Search over share of W replaced by Mo for a target lattice parameter c of WO3 (P4/ncc)

At which share of W replaced by Mo does the lattice parameter c of WO3 (P4/ncc) reach 7.9884 Å, within 0.0200 Å? MACE-MPA-0 calculations in MACE answer this. The answer is limited to the computed settings, which are 0, 25, 50, 75 and 100 %.

The search begins at 25 % with a result of 7.8813 Å. This is too low, and one run does not show which way to go, so a second run is made at 75 %. It gives 8.1343 Å.

A linear estimate through the last two points gives about 46 %, so the next run is at 50 %. It yields 7.9880 Å. The result lies within the tolerance, and the search stops here.